The question is which biaxial strain in the (001) plane brings the volume per atom of Al4NiRhIr2 (P4mm) to 13.292 Å³, within 0.010 Å³. Calculations with PBE in CP2K answer it. The set of possible settings is limited to 0, +0.75, +1.5 and +2.25 %.

Run one is at +1.5 %. It gives 13.427 Å³.

So far the result is too high. Since stretching a crystal usually gives it more volume, the next setting is +0.75 %. It gave 13.338 Å³.

The last step went the right way, but not far enough. The next run goes further, to 0 %. It gives 13.289 Å³.

This is within the tolerance. The search ends.